Calculations with HSE06@PBE in GPAW are used, one candidate at a time, to find which of 15 crystals of space group P2_1/c that contain oxygen reaches a band gap of 1.025 eV, allowing 0.200 eV. The geometries are taken from an earlier relaxation carried out with r2SCAN.

For each candidate, the table gives the mean atomic mass, which is known in advance.

| candidate | mean atomic mass (u) |
|---|---|
| HfSnO4 | 60 |
| SiS2O6 | 21 |
| ZrHfO4 | 56 |
| LaYAl2O6 | 38 |
| Sb2O5 | 46 |
| Mg3WO6 | 35 |
| NbSbO4 | 46 |
| YNbO4 | 41 |
| NaHSeO4 | 24 |
| HfSiO4 | 45 |
| SrBiO3 | 69 |
| ZrSiO4 | 31 |
| CaBiO3 | 59 |
| WO3 | 58 |
| HfGeO4 | 53 |

For crystals of space group P2_1/c that contain oxygen, earlier calculations indicate that where the mean atomic mass is higher, the band gap is mostly smaller. This trend steers the search. The crystal HfSnO4 comes first, and its band gap turns out to be 4.397 eV. As the result is too high, the search moves to a higher mean atomic mass and takes SrBiO3 (69 u), which comes out at 1.146 eV. This result lies within the tolerance, and the crystal is the one sought.